### Finding the strain along [0001] under uniaxial stress that gives Al5Mo (P6_322) a target uniaxial stress

This workflow looks for the strain along [0001] under uniaxial stress that brings the uniaxial stress of Al5Mo (P6_322) to −2.8 GPa, with a tolerance of 0.5 GPa. The calculations use PBEsol in Quantum ESPRESSO 7.5. No run can be made at settings other than -2, -1, +1 and +2 %.

The search starts at +1 %, where the result is 2.5 GPa. The current result is too high. Since more stretching needs more tensile stress, the next setting is chosen on the side that corrects this, which is −2 %. It gives −5.4 GPa. A linear estimate from the last two results places the target near −1.0 %. The next run is therefore at −1 %, the closest setting available, and it gives −2.6 GPa. With this result inside the tolerance, the workflow stops, having used three runs in total.